Young's modulus among crystals that contain niobium

We look for a Young's modulus of 304 GPa, within 10 GPa, among 13 crystals that contain niobium. Each candidate gets its own PET-MAD-S 1.6 calculation in UPET. Below are the candidates with their formation energy, taken from earlier calculations.

```
candidate   structure  formation energy (eV/atom)
Nb4P4Se3S          C2                     -0.8631
HfTiNb2N4        P2/m                     -1.5552
HfTaNbN3         I4mm                     -1.4075
Nb2VSn           Ama2                     -0.1481
Hf3Ti2NbN6       Amm2                     -1.8158
Hf2Ta2NbC5       Imm2                     -0.9049
NbPtMo2      P4_2/mmc                     -0.2286
HfNb2MoC4        C2/m                     -0.6241
Ta5NbC3            Cm                     -0.7072
HfNbW2Mo2        Imm2                     -0.0623
Ta2NbN3          Imm2                     -1.3606
TaNb           P4/nmm                     -0.0018
Nb3Al2W3         Pmm2                     -0.1427
```

For crystals that contain niobium, formation energy and Young's modulus mostly move in opposite directions in earlier results. A higher formation energy thus points to a lower Young's modulus. This rule is limited to crystals that contain niobium.

Nb3Al2W3 is calculated first and gives 258 GPa. Too low. Next comes NbPtMo2, whose formation energy is lower at -0.2286 eV/atom. Its result is 184 GPa. NbPtMo2 does not follow the rule of thumb. Its result lies further from the target. The formation energy is clearly not the only factor, and the search goes on. Since the result is too low, the next choice is Nb4P4Se3S, with a lower formation energy of -0.8631 eV/atom. The calculation gives 170 GPa. Contrary to the rule of thumb, Nb4P4Se3S moved the result away from the target. The formation energy does not account for everything. More candidates follow. Since the result is too low, the next choice is HfTiNb2N4, with a lower formation energy of -1.5552 eV/atom. The calculation gives 304 GPa. This crystal is the one we were looking for. The search ends after four runs.